### Screening films with (010) faces that contain tellurium by ionisation energy

The search is among 12 films with (010) faces that contain tellurium. The target is an ionisation energy of 5.52 eV, within 0.04 eV. Calculations are made singly, with PBEsol in VASP.

For each candidate, band gap has already been calculated. The results are given in the table.

```
candidate           crystal structure                     film  band gap (eV)
ScGe2SbTe5(010)                    Cm                    8.9 Å            0.3
CdHg2Te2Se(010)                     –  14 Å, Se at the surface            0.4
Sc2GeTe2Se2(010)                 Imm2                    8.5 Å            0.5
Ga2In2Te5S(010)                    Cm                    8.3 Å            1.2
MgZn2CdTe4(010)                    Cm                    6.6 Å            1.7
Cd4TeSeS2(010)                     Cm                    4.3 Å            2.3
Pb2TeS(010)                         –    8 Å, S at the surface            0.5
GeSnTeSe(010)                      Cm                    6.3 Å            0.5
Ge5Te2Se2S(010)                    Cm                    4.0 Å            1.3
GeSnSb2Te3Se2(010)                 Cm                   11.8 Å            0.6
Ge4SnTe5(010)                      Cm                    8.4 Å            0.5
BiSbTe4(010)                     C2/m                    4.6 Å            0.4
```

For films with (010) faces that contain tellurium, earlier results indicate that band gap and ionisation energy mostly rise together. The candidates are chosen with this in mind.

The first candidate is GeSnSb2Te3Se2(010). Its ionisation energy comes out as 4.57 eV. The value is too low. The next candidate, Cd4TeSeS2(010), has a larger band gap (2.3 eV). For it, 5.89 eV is obtained. By a linear estimate, a band gap of about 1.8 eV is needed. The closest remaining candidate is MgZn2CdTe4(010) (1.7 eV). The result is 5.33 eV. The search ends without a match. From the results so far and the search rule, the wanted crystal should have a band gap between 1.7 eV and 2.3 eV. No untried candidate falls in this range. The closest result was obtained for MgZn2CdTe4(010), at 5.33 eV.